To locate the pressure giving a lattice parameter c of 15.251 Å (within 0.009 Å) for Si5GeC6 (P3m1), a series of PBE calculations was run in VASP 6.6.1. The grid of settings comprised 0, 2, 4 and 6 GPa only.

Starting at 4 GPa, we obtained 15.226 Å.

The run so far had given a value that was too low. The next setting, 2 GPa, was taken on the side indicated because pressure usually shortens the lattice parameters. It yielded 15.273 Å. Although the target of 15.251 Å fell between the results of the adjacent settings 2 GPa and 4 GPa, neither was within the tolerance. The nearest result was 15.273 Å, obtained with 2 GPa. Interpolating linearly gave an estimate of about 2.9 GPa for the target.